Finding the right strain along [1-100] under uniaxial stress for the transverse strain of Si6SnC7 (R3m)

Our aim was to tune the strain along [1-100] under uniaxial stress until the transverse strain of Si6SnC7 (R3m) came within 0.04 % of 0.50 %. All runs were done in UPET with PET-OMat-S. Only the settings -3, -1.5, +1.5 and +3 % were possible for the runs.

At -1.5 %, the result is 0.23 %. Since a crystal that is stretched in one direction usually shrinks across it and our value was too low, it made sense to try -3 % next. That run gave 0.49 %. That lies within the tolerance of the target, so no more runs are needed.